Using PBEsol in VASP, we search for the share of Zr replaced by Sn that gives Zr3GeO8 (I-42m) a band gap of 3.209 eV, within 0.300 eV. The choice is limited to 0, 33.3, 66.7 and 100 %, because runs were possible only at these settings.

The search begins at 100 %, and the result there is 1.014 eV. With the first run at the limit of the range and its value too low, only the settings on the far side were left to try. 33.3 % came next and gave 2.513 eV. A straight line through the last two runs reaches the target at about 2 %. The nearest available setting is 0 %, which gives 4.088 eV. The search ended without a match. Between the adjacent settings 0 % and 33.3 % the result passes 3.209 eV, but neither setting is within the tolerance. The best is 33.3 %, with 2.513 eV, and a straight line between the two points reaches the target at about 19 %.